For Ca2N (R-3m), the question is which biaxial strain in the (0001) plane yields a density of 2.19 g/cm³, within 0.01 g/cm³. The answer is sought through PBEsol calculations performed with the unnamed code. The runs were restricted to -1.5, -0.75, 0, +0.75 and +1.5 %, and no other settings can be evaluated.

A first calculation is made at 0 %, with the result 2.25 g/cm³. At this stage the result is too high. It is known that stretching a crystal usually lowers its density. The search therefore moves to +0.75 %, where the value is 2.22 g/cm³. A straight line through the last two runs reaches the target at about +1.50 %. The nearest available setting, +1.5 %, gives 2.19 g/cm³. At +1.5 %, the result of 2.19 g/cm³ lies within the tolerance, and the search ends after three runs.